The question is which of 9 crystals that contain titanium has a Debye temperature of 309.32 K, within 20.00 K. It is answered by calculating the Debye temperature of the candidates one by one, with SevenNet-l3i5 in SevenNet. Before the search is started, the known values of mean nearest-neighbour distance for the candidates are listed, taken from earlier calculations.

| candidate | structure | mean nearest-neighbour distance (Å) |
|---|---|---|
| TiAl9Ni2Pt3 | R3 | 2.5201 |
| TiVSiC | R3m | 2.1861 |
| Ti3VCN3 | P4mm | 2.0754 |
| Ti3VO8 | C2/m | 1.9543 |
| TiPt3 | Cu3Au type | 2.7940 |
| TiV4CN4 | P3m1 | 2.0537 |
| TiMo7 | Cmmm | 2.7226 |
| Ti2Al3 | R-3m | 2.7895 |
| TiNbN2 | Pmm2 | 2.1913 |

Among crystals that contain titanium, a larger mean nearest-neighbour distance has mostly been found together with a lower Debye temperature in earlier results. The search is guided by this rule.

A value of 706.61 K is obtained for TiNbN2, the first candidate.

This result is too high, so a crystal with a larger mean nearest-neighbour distance is chosen next: TiMo7, whose mean nearest-neighbour distance is 2.7226 Å. It gives 264.66 K.

The value is too low. The next candidate is therefore TiAl9Ni2Pt3, whose mean nearest-neighbour distance of 2.5201 Å is smaller, and 310.40 K is found for it.

The crystal that was sought has thus been found.